**Finding the pressure that gives In2PTe (Imma) a chosen lattice parameter c**

Our question is at what pressure the lattice parameter c of In2PTe (Imma) reaches 7.927 Å, allowing a tolerance of 0.040 Å. To answer it, we run calculations with PBE+D3(BJ) in VASP. Only 0, 2, 4, 6 and 8 GPa are available as settings for the runs, and any answer must be chosen from among them.

At 0 GPa, the starting point of the search, the result is 8.384 Å.
With a value that is too high, we can use what physics tells us to pick the next setting. In this case pressure usually shortens the lattice parameters, which points toward 2 GPa, and that setting gives 8.098 Å.
A straight line through the last two runs reaches the target at about 3.2 GPa. The nearest setting available is 4 GPa, and it gives 7.902 Å.
That result is close enough to the target, 7.927 Å, and the search ends after three runs.